### Locating the biaxial strain in the (100) plane at which HfTi7N8 (P2/m) attains a given density

The biaxial strain in the (100) plane at which the density of HfTi7N8 (P2/m) attains 6.75 g/cm³, within 0.01 g/cm³, was located by means of r2SCAN calculations in VASP. Runs are available at -1.5, -1, -0.5 and 0 % and at no other settings.

The first run was performed at 0 % and gave 6.62 g/cm³. The next setting, -0.5 %, was selected on physical grounds: the value so far was too low, and stretching a crystal usually lowers its density. This run gave 6.66 g/cm³. From a linear estimate through the last two runs, the target should be reached at roughly -1.62 %. At -1.5 %, the closest accessible setting, the value was 6.76 g/cm³. The result is within the tolerance, and no further runs were needed. In total the search took three runs.